The density of MgHgO2 (R-3m) should come to 7.85 g/cm³, within 0.07 g/cm³. The question is which share of Mg replaced by Ca achieves this, and MACE-MPA-0+D3(BJ) calculations in MACE settle it. The calculations could be run only at 0, 33.3, 66.7 and 100 %.

The search begins at 33.3 %, which gives 7.42 g/cm³. Too low, then. One point alone does not reveal the direction, so the next run is at 100 %. It returns 6.49 g/cm³. Following a straight line through the last two points leads to about 2 %. The nearest setting on offer is 0 %, and it yields 7.88 g/cm³. That counts as a match for 7.85 g/cm³. The search stops after three runs.